# Selecting a crystal by longitudinal speed of sound among crystals of space group Im-3m

Among 11 crystals of space group Im-3m, a crystal with a longitudinal speed of sound of 3.994 km/s, within 0.040 km/s, is sought. Each longitudinal speed of sound comes from an EAM calculation in LAMMPS, done one candidate after another.

For the candidates, earlier calculations provide the volume per atom listed here.

| candidate | volume per atom (Å³) |
|---|---|
| Ta7Ag | 18.12 |
| Fe7Pt | 11.53 |
| Fe7W | 12.09 |
| Al12Cu3Pt | 15.48 |
| TaW7 | 16.05 |
| Al12Ag3Au | 16.74 |
| FeMo7 | 15.20 |
| Ta3Mo5 | 16.39 |
| CoW7 | 15.56 |
| AgMo7 | 15.94 |
| Al12CuPt3 | 15.30 |

For crystals of space group Im-3m, earlier results indicate that the longitudinal speed of sound is mostly lower where the volume per atom is larger, which informs the choice of candidate. The first candidate is Fe7Pt, with a longitudinal speed of sound of 5.533 km/s. Too high. Next comes Ta3Mo5, whose volume per atom is larger at 16.39 Å³, and it gives 5.317 km/s. Since the result is too high, Ta7Ag is chosen for its larger volume per atom (18.12 Å³). It gives 4.003 km/s. The search is complete, since this crystal's result is within the tolerance.